Calculations with PET-MAD-S 1.6+D3(BJ) in UPET are used to find the strain along [1-100] under uniaxial stress at which Li2NbCo3O8 (R-3m) attains a mean nearest-neighbour distance of 1.902 Å, to within 0.001 Å. Calculations are available only at the settings -3, -2, -1 and 0 %.

A first calculation at 0 % yields 1.905 Å.

It is known that stretching a crystal usually moves its atoms apart. As the result so far is too high, the search moves to −1 %, where the value is 1.900 Å.

Between the neighbouring settings −1 % and 0 % the result passes the target of 1.902 Å, yet neither value is within the tolerance. The best available approximation is −1 %, which gives 1.900 Å. Linear interpolation places the target at roughly −0.6 %.